Locating, among crystals that contain tin, a crystal of given effective electron mass

Which of 13 crystals that contain tin reaches an effective electron mass of 0.270 mₑ, within 0.040 mₑ? To answer this, I computed the effective electron mass of one candidate at a time with PBE in GPAW 26.7.0. Table 1 lists the band gap of each candidate, taken from earlier calculations.

```
candidate       structure  band gap (eV)
Mg2GeSnN4              Pc          1.718
Na2MoSnO6             R-3          2.199
SrTiSnPbO6       P4_2/mmc          2.509
BaCaTiSnO6            I-4          2.712
Si2GeSn3N8             C2          0.889
SiGeSnS6               Cc          1.645
SnPbBi2O6             R-3          1.762
SnSiO4               P321          2.230
Ca2TiSnO6            Pmm2          2.701
HfSi2Ge2Sn3O16       Pmm2          1.485
BaTi2SnO6            Amm2          2.034
TiSiSn2O8            Immm          1.718
HfCd2SnO6              R3          1.524
```

Within crystals that contain tin, earlier calculations show that the effective electron mass mostly rises together with the band gap, such that a larger band gap means a larger effective electron mass. The search followed this trend. My first calculation was for Na2MoSnO6, giving 0.724 mₑ. The result lies above the target, which calls for a smaller band gap. I took HfCd2SnO6, at 1.524 eV, and its calculation gave 0.265 mₑ. This agrees with 0.270 mₑ within the tolerance, so no further candidates needed to be examined.